# Search over biaxial strain in the (001) plane for a target mean nearest-neighbour distance in HfO2 (Pca2_1)

Sought here is the biaxial strain in the (001) plane that gives HfO2 (Pca2_1) a mean nearest-neighbour distance of 2.0757 Å within 0.0010 Å. The values come from RPBE in VASP. Runs are possible only at -3.6, -2.4, -1.2 and 0 %.

Starting at -3.6 % yields 2.0496 Å. So far the result is too low. Because stretching a crystal usually moves its atoms apart, the search turns to -1.2 %. The run there gives 2.0690 Å. A straight line through the last two runs reaches the target at about -0.4 %. The nearest available setting, 0 %, gives 2.0757 Å. This falls within the tolerance, so the search for 2.0757 Å ends with three runs.